**Search over strain along [001] under uniaxial stress for a target density in AlCoNiPt (Pmmm)**

Using PET-OMat-S in UPET 0.3.1, the strain along [001] under uniaxial stress is varied until the density of AlCoNiPt (Pmmm) lies within 0.006 g/cm³ of 11.204 g/cm³. Runs are possible at -2, -1, 0, +1 and +2 % only, so the answer has to be one of these settings.

The first run, at 0 %, gives 11.151 g/cm³. With the value too low, the choice of the next setting follows from the fact that stretching a crystal usually lowers its density. It is -1 %, with a result of 11.181 g/cm³. A straight line through the last two runs reaches the target at about -1.8 %. The nearest available setting is -2 %, which gives 11.208 g/cm³. With this value inside the tolerance, the search stops after three runs.